Searching among crystals that contain carbon for a chosen mean nearest-neighbour distance

Calculations with r2SCAN+D3(BJ)-ATM in the unnamed plane-wave code are used to identify which of 9 crystals that contain carbon reaches a mean nearest-neighbour distance of 1.450 Å, within 0.040 Å. The candidates are treated one at a time. As a guide, the following table gives the mean atomic mass of each crystal, already known.

```
candidate      structure  mean atomic mass (u)
Ge2CO6              C222                  28.1
Nb4CN3              P3m1                  53.2
ZrNbCN              P4mm                  52.5
Si2CO6              C222                  18.2
SnH20Se2C8Cl4     P2_1/c                  15.3
ZrTaCN              P3m1                  74.5
Sn2CO6              C222                  38.4
Si5SnC6             P3m1                  27.6
H4SeC9N2            C2/m                  13.7
```

Previous results for crystals that contain carbon reveal that the mean atomic mass and the mean nearest-neighbour distance tend to rise together, those with a higher mean atomic mass mostly having a larger mean nearest-neighbour distance. This helps to narrow the search.

1. Calculated first, Si5SnC6 has a mean nearest-neighbour distance of 1.891 Å.
2. Too high, then. Moving to a lower mean atomic mass leads to SnH20Se2C8Cl4 (15.3 u), for which the calculation returns 1.333 Å.
3. Linear estimation gives a mean atomic mass of about 17.9 u for the target. Among the candidates left, Si2CO6 lies nearest at 18.2 u, and its result is 1.474 Å.

This crystal fulfils the requirement, and no further candidates need to be examined.